# The transverse strain of Li4NbO4 (I4/m) as a function of strain along [100] under uniaxial stress: locating a target value

Our question concerns Li4NbO4 (I4/m): which strain along [100] under uniaxial stress yields a transverse strain of 0.7 % within 0.1 %? We proceed by running PBEsol calculations in VASP. Since calculations could be done at -3, -1.5, +1.5 and +3 % only, the question must be answered among these values.

Starting at -3 %, we find 1.1 %.

-1.5 % is the next choice: the value is too high, and a crystal that is stretched in one direction usually shrinks across it. It yields 0.5 %. Neither -3 % nor -1.5 % gives a result within the tolerance, although 0.7 % lies between their results and the two are adjacent settings. The best we can report is -1.5 %, with 0.5 %. A linear estimate places the target near -2.0 %.